Worked exercise: screening crystals of space group Immm for a given mean nearest-neighbour distance

Using PBEsol in the unnamed code, we calculated the mean nearest-neighbour distance of one candidate at a time, looking among 12 crystals of space group Immm for a value of 2.3890 Å within 0.0300 Å. The known mean atomic mass of each candidate is given below.

\begin{tabular}{lr}
\hline
candidate & mean atomic mass (u) \\
\hline
Ga8Pb3 & 107.2 \\
PdW2B2 & 99.1 \\
Sr3Zn4Sb4 & 91.9 \\
NaCr2AgF8 & 32.2 \\
Mn3Fe6SiGe2 & 56.1 \\
TiSi2 & 34.7 \\
GeSn3O8 & 46.4 \\
HfSi2 & 78.2 \\
Li2PdO2 & 30.5 \\
VPt2 & 147.0 \\
TiNb2VO8 & 34.4 \\
Y3Ga8 & 75.0 \\
\hline
\end{tabular}

Earlier data on crystals of space group Immm showed a higher mean atomic mass mostly paired with a larger mean nearest-neighbour distance. The next candidate was chosen with this in mind. A first run was made for Li2PdO2, giving 1.9484 Å. Since the value was below the target, the search moved to a higher mean atomic mass with Y3Ga8, at 75.0 u, which gave 2.6194 Å. According to a straight line through the two latest points, the target corresponded to a mean atomic mass near 59.7 u. We chose Mn3Fe6SiGe2, whose mean atomic mass of 56.1 u came closest, and obtained 2.3937 Å. With the value inside the tolerance around the target of 2.3890 Å, this crystal was the answer, found after three runs.